Among 12 crystals of space group R3m, I looked for one with a basal-plane lattice thermal conductivity at 300 K of 32.4 W/(m K) to within 1.0 W/(m K), running PET-OMAD-S in UPET 0.3.1 on one candidate after the other. For each candidate, the Debye temperature from earlier calculations is as follows.

```
candidate    elastic Debye temperature (K)
Cd2TeS                              169.53
Ge11Pb3                             208.36
KNbO3                               434.16
Ga2In5N7                            400.05
Ge11Sn3                             262.98
Ga3In2Sb5                           211.61
In5Sb4As                            197.31
Mg2ZnCd2Te5                         169.69
Ga5Sb4As                            244.16
Zn5Te2Se3                           239.97
AlGa2In2P5                          350.97
GeTe                                230.83
```

Among crystals of space group R3m, a higher Debye temperature has mostly gone with a higher basal-plane lattice thermal conductivity at 300 K in earlier results, so the next candidate is chosen accordingly. Starting with Ga5Sb4As, the calculated basal-plane lattice thermal conductivity at 300 K is 17.2 W/(m K). The last result lies below the target. Going to a higher Debye temperature, the choice is AlGa2In2P5 with 350.97 K, giving 31.1 W/(m K). The result is below the target, so I moved to a crystal with a higher Debye temperature, namely Ga2In5N7 at 400.05 K. It gives 48.7 W/(m K). No hit this time. The computed values point to a Debye temperature between 350.97 K and 400.05 K for the crystal we are after, and no remaining candidate sits in that range. AlGa2In2P5 came closest with 31.1 W/(m K).